## Finding the biaxial strain in the (110) plane at which Rb2HgO2 (I4/mmm) reaches a chosen maximum zone-centre phonon frequency without LO shift

Using VASP with PBEsol, several runs were made to find the biaxial strain in the (110) plane at which Rb2HgO2 (I4/mmm) has a maximum zone-centre phonon frequency without LO shift of 621.1 cm⁻¹, allowing a difference of 1.0 cm⁻¹. Calculations can only be carried out at the following settings: -3, -2, -1 and 0 %.

The first run, at 0 %, gives 613.8 cm⁻¹.
Since the first result was too low and it came from the setting at the very end of the range, the search had to move in the only direction left. This led to -1 %, which gave 621.7 cm⁻¹.
This result is close enough to the target of 621.1 cm⁻¹, and the search stops after two runs.
Interpolation between the runs gives about -0.92 % as the setting for exactly 621.1 cm⁻¹.